At what biaxial strain in the (010) plane does the density of MgCdW2O6 (Pmn2_1) reach 9.514 g/cm³ within 0.010 g/cm³? Runs with PBEsol in VASP settle this. Calculations are available only at -3.6, -2.4, -1.2 and 0 %, so the answer must be chosen from these settings.

Starting at 0 % gives 9.216 g/cm³.

The value so far is too low. Since stretching a crystal usually lowers its density, the next run uses −1.2 %, which gives 9.315 g/cm³.

From a linear estimate based on the last two runs, the target should lie near −3.6 %. The run at −3.6 %, the nearest available setting, gives 9.512 g/cm³.

The target of 9.514 g/cm³ is thereby reached within the tolerance, after three runs in total.